**A target band gap among films that contain magnesium**

Among 9 films that contain magnesium, one with a band gap of 3.7 eV is sought, within 0.1 eV. The band gap comes from LDA runs in the unnamed code, one candidate after the other. Known values of the mean nearest-neighbour distance, from earlier calculations:

| candidate | crystal structure | film | mean nearest-neighbour distance (Å) |
|---|---|---|---|
| Mg2ZnAl3(11-20) | – | 9 Å, Zn at the surface | 2.71 |
| MgAl(11-20) | – | 9 Å, Mg at the surface | 2.84 |
| MgSnTeS(11-20) | R3m | 6.1 Å | 2.61 |
| MgSiO3(11-20) | R-3 | 9.4 Å | 1.77 |
| MgSnN2(11-20) | R3m | 10.1 Å | 2.00 |
| Mg2ZnCdO4(11-20) | P3m1 | 8.2 Å | 1.93 |
| Mg2Al3In(11-20) | – | 9 Å, In at the surface | 2.83 |
| Mg4SiGe(101) | P4/mmm | 3.6 Å | 2.67 |
| Mg2MnZn3S6(110) | – | 7 Å, Mg at the surface | 2.44 |

Among films that contain magnesium, a larger mean nearest-neighbour distance has mostly gone with a smaller band gap in earlier results. The choice follows this trend. The first candidate is Mg2MnZn3S6(110), with a band gap of 0.0 eV. The result falls short of the target, so a crystal with a smaller mean nearest-neighbour distance follows. MgSiO3(11-20), with 1.77 Å, gives 3.7 eV. The result lies within the tolerance, so this is the crystal being sought.